We search among 13 films that contain arsenic for one with an ionisation energy of 5.240 eV within 0.040 eV, computing one candidate after the other with PBEsol in the unnamed code. The table below lists the mean nearest-neighbour distance for each candidate, taken from earlier calculations.

| candidate | crystal structure | film | mean nearest-neighbour distance (Å) |
|---|---|---|---|
| Ga2In3As3P2(11-20) | R3m | 6.2 Å | 2.4673 |
| CuGeAsSe(11-20) | R3m | 3.9 Å | 2.3349 |
| La5As4P(100) | Immm | 8.6 Å | 2.8910 |
| Ga5As3P2(11-20) | R3m | 7.9 Å | 2.3821 |
| Ga2In3As2P3(11-20) | R3m | 8.2 Å | 2.4628 |
| AlGa2SbAs2(11-20) | P3m1 | 8.2 Å | 2.4712 |
| CdPbAsP(010) | Cc | 8.6 Å | 2.5696 |
| RbPb2AsBr2(11-20) | P-6m2 | 6.4 Å | 3.0190 |
| In4AsP3(11-20) | P3m1 | 8.4 Å | 2.5261 |
| In5As4P(100) | I-4 | 9.6 Å | 2.6038 |
| GaAs(11-20) | wurtzite | 4.0 Å | 2.3905 |
| Ga5AsP4(11-20) | R3m | 5.8 Å | 2.3473 |
| AlGaAsN(11-20) | P3m1 | 5.3 Å | 2.0149 |

We let earlier results guide the choice: for films that contain arsenic, the ionisation energy is mostly lower where the mean nearest-neighbour distance is larger.

A first calculation for AlGa2SbAs2(11-20) yields 4.914 eV. The result falls short of the target. Next comes CuGeAsSe(11-20), whose mean nearest-neighbour distance is smaller at 2.3349 Å, and it yields 5.215 eV. This meets the target 5.240 eV, so this crystal is the one we look for. The search ends after two runs.